### A crystal with a given band gap among crystals of space group P3m1 that contain sulfur

This section looks for a band gap of 0.5 eV among 12 crystals of space group P3m1 that contain sulfur, with a tolerance of 0.1 eV. Calculations use PW91 in SIESTA and are done one by one.

We already have the mean atomic mass for every candidate, as follows.

```
candidate   mean atomic mass (u)
Mg4As2S                     39.9
Mg3ZnS4                     33.3
CdHgS2                      94.3
Zn8SeS7                     51.7
ZnCdSeS                     72.2
Hg3SeS2                    124.1
Cd6SeS5                     76.1
CdHgTeS                    118.2
Mg2SeS                      39.9
Hg6SeS5                    120.2
Zn2SeS                      60.4
Hg6Te2SeS3                 136.2
```

Earlier results for crystals of space group P3m1 that contain sulfur show that those with a higher mean atomic mass mostly have a smaller band gap. This guides the choice.

A first calculation on CdHgTeS gives 0.0 eV. To bring the value up, a crystal with a lower mean atomic mass is chosen. This is CdHgS2 (94.3 u), which gives 0.5 eV. This meets the target. CdHgS2 gives 0.5 eV. The search took two runs.